We search 10 crystals that contain germanium for one whose band gap equals 2.236 eV within 0.060 eV. Each candidate in turn gets a calculation with rev-vdW-DF2 in VASP. The crystal structures come from an earlier relaxation with r2SCAN+rVV10. For every candidate, we already know the mean atomic mass, listed here:

| candidate | structure | mean atomic mass (u) |
|---|---|---|
| MgGe4SnO6 | Pmm2 | 44.13 |
| Ga3InGeTe7 | P3m1 | 107.48 |
| YGa3GeTe7 | P3m1 | 105.33 |
| ZnGe4PbN2 | P-6m2 | 73.89 |
| MgGe5O6 | Pmm2 | 40.29 |
| MgGeSn4O6 | Pmm2 | 55.65 |
| MgGe3Sn2O6 | Pmm2 | 47.97 |
| Ge2Sb4Te7Se | Cm | 114.61 |
| HfTi2GeO8 | Pmm2 | 39.57 |
| GeSnS3 | P2_1/c | 57.50 |

To choose among the candidates, the search uses what earlier results show for crystals that contain germanium, namely that a higher mean atomic mass mostly comes with a smaller band gap.

The first candidate, GeSnS3, gives 1.377 eV. Too low, so we pick a crystal with a lower mean atomic mass, namely HfTi2GeO8 at 39.57 u. It yields 2.246 eV. So the search ends here, with the crystal it looks for.